At which biaxial strain in the (110) plane does the density of states near the Fermi level of PtRh (P4/mmm) reach 1.773 states/eV per atom, within 0.005 states/eV per atom? Calculations with PBEsol in GPAW answer this. The calculations can be done at -1.6, -0.8, 0, +0.8 and +1.6 % only.

The search begins at 0 %, with a result of 1.744 states/eV per atom. The result falls short of the target. We need a second point to find the direction. At +0.8 % we get 1.772 states/eV per atom. This meets the target of 1.773 states/eV per atom within the tolerance. The search ends after two runs.